Which of 14 crystals that contain boron has a formation energy of −1.761 eV/atom, within 0.070 eV/atom? Each candidate is calculated in turn. The calculations use PBE in Quantum ESPRESSO.

Earlier calculations give the mean nearest-neighbour distance of each candidate. The table lists them.

```
candidate     structure  mean nearest-neighbour distance (Å)
AgBS2             I-42d                                 2.11
Nb4BTe2C          P-3m1                                 2.43
In2BP3            I-4m2                                 2.33
CsNa2BO3           Pmmn                                 1.91
FeBO3              R-3c                                 1.52
InB2Sb3            P3m1                                 2.40
ScAl2BN4             Pm                                 1.75
TaAlB4             Pmmm                                 1.96
ZrCo3B2          P6/mmm                                 2.19
Ti3AlB            Pm-3m                                 2.31
W2B                Pbcn                                 2.15
V2MoB6             R-3m                                 1.93
Al5Ga3B2As10        R3m                                 2.37
Y3Sc2BN6           P3m1                                 2.27
```

Earlier results cover crystals that contain boron. In them, a higher formation energy usually accompanies a larger mean nearest-neighbour distance. That trend guides which candidate comes next.

The opening candidate is V2MoB6, with a result of −0.590 eV/atom. This lies above the target. The search moves to a smaller mean nearest-neighbour distance. The candidate is FeBO3 (1.52 Å), and it gives −1.807 eV/atom. That is the crystal looked for. No further candidates are needed.